Search for a target effective hole mass among crystals of three elements

Among 8 crystals of three elements, we searched for one with an effective hole mass of 0.614 mₑ to within 0.010 mₑ. Each candidate was calculated in turn with GLLB-SC as implemented in GPAW 26.7.0. The calculations used structures that had previously been relaxed with HSE06. The table below lists the band gap of each candidate, taken from earlier calculations.

| candidate | structure | band gap (eV) |
|---|---|---|
| Si3Sn3N8 | Imm2 | 3.2 |
| B4SbP3 | I-42m | 1.5 |
| Al3InP4 | Amm2 | 2.5 |
| MgPbP2 | I-42d | 1.3 |
| GaCuS2 | I-42d | 2.2 |
| ScCuSe2 | R-3m | 2.3 |
| ScCuS2 | R-3m | 2.9 |
| SnPb5Te6 | C2/m | 1.0 |

Among crystals of three elements, a larger band gap mostly goes with a larger effective hole mass, according to earlier results. We use this to guide the search.

MgPbP2 was calculated first and gave an effective hole mass of 0.276 mₑ. With the result below the target, we turned to Si3Sn3N8, whose band gap of 3.2 eV is larger. It yielded 0.850 mₑ. The value was too high. The next candidate, ScCuSe2, has a smaller band gap of 2.3 eV, and it gave 0.445 mₑ. Drawing a straight line through the last two results gives a band gap of about 2.7 eV for the target. We chose ScCuS2, at 2.9 eV, and obtained 0.554 mₑ. The search ended without a match. Given the results so far and the rule that guided the search, the wanted crystal should have a band gap between 2.9 eV and 3.2 eV. None of the untried candidates falls within this interval. The closest result was that of ScCuS2, at 0.554 mₑ.